Runs with PBEsol in VASP 6.6.1 determine the strain along [001] under uniaxial stress at which NbVNi6 (C2/m) has a volume per atom of 11.289 Å³, within 0.005 Å³. Runs are possible at -2, -1, 0, +1 and +2 % only.

A first run at 0 % returns 11.340 Å³.
So far the result is too high, and stretching a crystal usually gives it more volume. The next run therefore uses −2 % and yields 11.291 Å³.
This meets the target of 11.289 Å³ within the tolerance, so no further run follows.